Finding the pressure at which ZnCu2SnO4 (P4mm) has the volume per atom we want

The goal is a volume per atom of 13.22 Å³ for ZnCu2SnO4 (P4mm), within 0.09 Å³. We look for the pressure that gives it. The runs use rev-vdW-DF2 in VASP 6.6.1. The catch is that runs exist for 0, 1.5, 3, 4.5 and 6 GPa and for nothing in between.

The first run is at 0 GPa. It gives 13.93 Å³.

The value came out too high. What we know is that pressure lowers the volume per atom. So 3 GPa is the sensible next step. It gives 12.75 Å³.

Draw a straight line through the last two runs. It hits the target at about 1.8 GPa. The nearest setting we can use is 1.5 GPa, and it gives 13.22 Å³.

This meets the target 13.22 Å³ within the tolerance. No more runs are needed.